## Adjustment of pressure to meet a lattice parameter c specification for LaFeAsO (P4/nmm)

Question: at which pressure does the lattice parameter c of LaFeAsO (P4/nmm) reach 8.644 Å, within 0.030 Å? Calculations with r2SCAN in GPAW 26.7.0 are used to answer it. Only the following settings can be checked: 0, 4, 8 and 16 GPa.

At 8 GPa, the starting point, the result is 8.320 Å.
Current result: too low. It is known that pressure usually shortens the lattice parameters. That points to 4 GPa, which gives 8.478 Å.
Drawing a straight line through the last two results puts the target near −0.2 GPa. At 0 GPa, the nearest setting available, the result is 8.654 Å.
Result within tolerance: 0 GPa, giving 8.654 Å. Runs made: three runs.